## Search among crystals of two elements for a target degree of spin polarisation near the Fermi level

I looked among 10 crystals of two elements for a degree of spin polarisation near the Fermi level of 99.8 %, within 2.0 %. The degree of spin polarisation near the Fermi level was calculated for one candidate after another, with BLYP in SIESTA.

For all candidates, the mean atomic mass was known beforehand. It is listed here.

```
candidate  structure  mean atomic mass (u)
TiCo       CsCl type                  53.4
CoRu       CsCl type                  80.0
Co3Cu           C2/m                  60.1
CoRu3           Pmm2                  90.5
Co3Pd           C2/m                  70.8
CoCu       NiAs type                  61.2
AlCo3           Immm                  50.9
CoRu       NiAs type                  80.0
CoNi       NiAs type                  58.8
VO2         P4_2/mnm                  27.6
```

I relied on a trend seen in earlier results for crystals of two elements: where the mean atomic mass is higher, the degree of spin polarisation near the Fermi level mostly falls. I started with CoRu (CsCl type), which gives 37.5 %. Too low, so I looked for a lower mean atomic mass and took AlCo3 (50.9 u). The result is 63.2 %. The result lies below the target, so the next candidate was VO2, with a lower mean atomic mass of 27.6 u. Its result is 99.4 %. This crystal is the one I was looking for.